At which biaxial strain in the (001) plane does the in-plane stress of K3TaO8 (I-42m) reach 1.4 GPa, within 0.2 GPa? This is answered by calculations with r2SCAN in VASP. Runs can be carried out at -1.6, -0.8, +0.8 and +1.6 %, and at no other setting.

At +0.8 %, the starting point, the result is 0.7 GPa.

So far the value is too low. It is known that more stretching needs more tensile stress. The search therefore moves to +1.6 %, with the result 1.5 GPa.

This is within the tolerance, so the search ends.

By interpolation, 1.4 GPa itself corresponds to about +1.500 %.